Using the strain along [001] under uniaxial stress to reach a given volume per atom for ZnS (zinc blende)

For ZnS (zinc blende), which strain along [001] under uniaxial stress gives a volume per atom of 19.393 Å³, to within 0.009 Å³? Calculations with r2SCAN+D4, run in the unnamed code, will tell us. The runs are restricted to -2, -1, 0, +1 and +2 %, and no other settings can be used.

A first run at 0 % yields 19.346 Å³.

At this stage the value is too low. We know that stretching a crystal usually gives it more volume, so we move to +2 % and obtain 19.441 Å³.

A linear estimate from the last two runs puts the target at about +1.0 %. The nearest setting we can use is +1 %, giving 19.393 Å³.

This is within the tolerance, so the search stops here.